Finding the strain along [010] under uniaxial stress that gives AlIn3N4 (Pm) the wanted minimum direct gap

Here we search for the strain along [010] under uniaxial stress at which the minimum direct gap of AlIn3N4 (Pm) equals 0.208 eV to within 0.004 eV, using PBE in VASP 6.6.1. The workflow supports runs at -2.25, -1.5, -0.75 and 0 % and at no other settings.

We start at 0 %, which gives 0.293 eV. A first run at the outermost setting gave a value that was too high. The only way to go from there is toward the other end, so we tried -0.75 % next and got 0.267 eV.

A linear estimate based on the last two runs gives about -2.45 %. The closest available choice is -2.25 %, which yields 0.205 eV. That is inside the tolerance for a target of 0.208 eV, so we stop after three runs.